The minimum direct gap across crystals that contain silicon and the search for a chosen value

This section seeks, among 12 crystals that contain silicon, a crystal whose minimum direct gap equals 4.258 eV to within 0.200 eV, with each candidate calculated in turn using r2SCAN as implemented in GPAW.

The mean nearest-neighbour distance of each candidate, known from earlier calculations, is listed in the following table.

\begin{tabular}{lrr}
\hline
candidate & structure & mean nearest-neighbour distance (Å) \\
\hline
Zr2HfSiC4 & P3m1 & 2.060 \\
SiGe7 & P-4m2 & 2.441 \\
SiGe11 & P3m1 & 2.443 \\
SiGe2 & C2/m & 2.391 \\
Si5GeSn2 & Pm & 2.436 \\
Ba3Si6N2O12 & P-3 & 1.781 \\
Si7Sn & I-42m & 2.386 \\
OsSi & P2\_13 & 2.376 \\
CrSi2 & P6\_222 & 2.456 \\
Si2Ge & Imm2 & 2.373 \\
ZrSi2GeO8 & C2/m & 1.828 \\
Si3Ge & P-4m2 & 2.374 \\
\hline
\end{tabular}

Among crystals that contain silicon, a larger mean nearest-neighbour distance has mostly gone together with a smaller minimum direct gap in earlier results, which provides a guide for the search. Starting with Si7Sn, the calculation gives a minimum direct gap of 0.831 eV. Since this is too low, a crystal with a smaller mean nearest-neighbour distance is taken next: ZrSi2GeO8, with a mean nearest-neighbour distance of 1.828 Å, which gives 3.697 eV. With the value too low, the next choice is Ba3Si6N2O12, which has a smaller mean nearest-neighbour distance of 1.781 Å and gives 5.602 eV. After three runs, the search ends without a match. Taken together with the rule that guided the selection, the results so far place the wanted crystal at a mean nearest-neighbour distance between 1.781 Å and 1.828 Å, yet none of the candidates still untried falls within that interval. The closest result obtained was that of ZrSi2GeO8, at 3.697 eV.